# Which biaxial strain in the (001) plane gives CdTe (rock salt) the mean nearest-neighbour distance I wanted

At what biaxial strain in the (001) plane does CdTe (rock salt) reach a mean nearest-neighbour distance of 2.95 Å, within 0.01 Å? I worked it out with r2SCAN calculations in GPAW. For this I'm restricted to runs at -4.5, -3, -1.5 and 0 %.

At 0 % the first calculation gives 3.03 Å. The current value is too high. I went to -1.5 % because stretching a crystal usually moves its atoms apart, and that run returned 2.99 Å. A linear estimate from the last two runs gives roughly -3.0 %, so the next run was at -3 %, the closest I can do, with 2.94 Å. That is within the tolerance, so I stopped there.